# Looking through crystals of space group P4/mmm for the right mean nearest-neighbour distance

The task is to find which of 10 crystals of space group P4/mmm has a mean nearest-neighbour distance of 2.63 Å, within 0.02 Å. We shall calculate the mean nearest-neighbour distance with WC in Quantum ESPRESSO 7.5, taking one candidate after another. The following table gives the mean atomic mass of each candidate. These values are already known.

| candidate | mean atomic mass (u) |
|---|---|
| Al2SbAs | 62.7 |
| CuPt | 129.3 |
| BaZr2PbO6 | 62.3 |
| ZrNbCN | 52.5 |
| TiNbAl2Ru4 | 74.9 |
| SnPb | 163.0 |
| ZrTiC2 | 40.8 |
| InAlN2 | 42.5 |
| TaVC2 | 64.0 |
| HfSnO4 | 60.2 |

For crystals of space group P4/mmm, earlier results suggest that the mean nearest-neighbour distance is mostly larger where the mean atomic mass is higher. This is our guide in choosing the next candidate. The first candidate is ZrTiC2. Its mean nearest-neighbour distance comes out as 2.25 Å. Since the value is too low, we look for a higher mean atomic mass. TiNbAl2Ru4 has 74.9 u, and its result is 2.63 Å. We have found it: TiNbAl2Ru4 gives 2.63 Å after two runs.